## On the biaxial strain in the (0001) plane required for a chosen maximum zone-centre phonon frequency without LO shift in AlBPN (P3m1)

Using VASP 6.6.1 at the PBE level, we search for the biaxial strain in the (0001) plane at which AlBPN (P3m1) attains a maximum zone-centre phonon frequency without LO shift of 820.79 cm⁻¹, to within 1.00 cm⁻¹. The search is restricted to the discrete settings -2, -1, 0, +1 and +2 %.

At 0 %, the first run returns 826.99 cm⁻¹. With the result too high and only one point available, the trend cannot be inferred, so we also calculate at +2 %, obtaining 816.17 cm⁻¹. A straight line through the last two runs reaches the target at approximately +1.1 %. The nearest available setting, +1 %, gives 820.66 cm⁻¹. The result agrees with 820.79 cm⁻¹ to within the tolerance, so the search ends here, after three runs in total.